The goal is to find, among 9 crystals that contain lithium, one with a band gap of 3.300 eV ± 0.100 eV. Each candidate is calculated with PBE+D4 in CP2K.

The candidates and their known mean atomic masses are listed here.

| candidate | mean atomic mass (u) |
|---|---|
| LiGaO2 (P6_3/mmc) | 27 |
| LiAg4Cl5 (C2/m) | 62 |
| LiMgBi (P4/nmm) | 80 |
| Li2S (antifluorite) | 15 |
| Li3PS4 (I-42m) | 23 |
| Li4CS6O (P31m) | 21 |
| Li2AuAsTe4 (P-42m) | 100 |
| Li3AlGa2O6 (P31m) | 24 |
| LiAgF3 (R3c) | 34 |

Previous results for crystals that contain lithium show mean atomic mass and band gap moving in opposite directions in most cases, with a higher mean atomic mass usually paired with a smaller band gap. This guides the selection. First, Li3AlGa2O6 is calculated, giving a band gap of 1.039 eV. Since the value is too low, we choose Li2S, whose mean atomic mass is lower at 15 u. The result is 3.367 eV. This is the crystal the search was looking for.